Out of 15 crystals of space group Imm2, we want the one with a mean nearest-neighbour distance of 2.15 Å, within 0.02 Å. Candidates are calculated in turn with PET-OMat-S, using UPET 0.3.1.

This table gives the known mean atomic mass for every candidate.

```
candidate,mean atomic mass (u)
Si4GeSn,50.6
Fe3PtB4,50.7
Ti2CN,30.4
HfTiMoN3,60.7
Ta2Nb2MoC5,70.4
Al3Ga2Sb5,82.9
Si9Ge5,44.0
TaCo2Ru2W,114.1
Zr3HfN4,63.5
Si2Ge3Pb,80.2
HfTaNbN3,82.4
SrEuSi3Ge,66.1
Eu2MnCrSb4,112.2
Y2Sc4AlN7,34.5
La2Al2GaAs,79.4
```

Earlier results for crystals of space group Imm2 show that those with a higher mean atomic mass mostly have a larger mean nearest-neighbour distance. We use this to choose the next candidate.

For Zr3HfN4, the first candidate, the mean nearest-neighbour distance is 2.28 Å. Too high, which points to a lower mean atomic mass. Fe3PtB4, at 50.7 u, gives 1.99 Å. A straight line through the last two results puts the target at a mean atomic mass of about 57.8 u. The nearest remaining candidate is HfTiMoN3, at 60.7 u, and it gives 2.15 Å. That is close enough to 2.15 Å. This crystal is the answer, and the search took three runs.